Looking for the strain along [1-100] under uniaxial stress that gives SiC (P3m1) a uniaxial stress of −5.5 GPa (within 1.0 GPa). Using LDA in GPAW 26.7.0. The available settings are -2, -1, +1 and +2 %. Nothing in between can be run.

At +2 % the value is 9.4 GPa. −1 % is next, because more stretching needs more tensile stress and the value so far is too high. It gives −4.8 GPa. This meets the target of −5.5 GPa. Done after two runs.